This search targets a Debye temperature of 280 K, within 2 K, for LiLuRhSb (F-43m). The variable is the share of Li replaced by Na, and PBEsol calculations in the unnamed code supply each value. We restrict the runs to 0, 33.3, 66.7 and 100 %, and no intermediate settings are computed.

Starting at 66.7 %, we find 289 K. The first value is too high, but the way down is not yet clear. A run at 100 % gives 279 K. With this result inside the tolerance, the search concludes.